The question here is at which biaxial strain in the (0001) plane the minimum direct gap of BN (P6_3/mmc) reaches 3.564 eV, within 0.020 eV. We answer it with LDA calculations in ABINIT. The choice is limited to -2.4, -1.2, 0, +1.2 and +2.4 %. Runs at other settings are not possible.

The search begins at +2.4 %, with a result of 3.292 eV. Because the first run already sat at the end of the range and came out too low, every remaining setting lies on one side of it. We therefore continued with 0 % and obtained 3.482 eV.

Drawing a straight line through the last two results, we expect the target at about −1.0 %. The nearest setting we can use is −1.2 %, and it gives 3.576 eV. Since this is within the tolerance, we stop here.

The runs discussed above are listed in the table that follows, in the order they were performed.

```
strain (%)	minimum direct gap (eV)
2.4	3.292
0	3.482
-1.2	3.576
```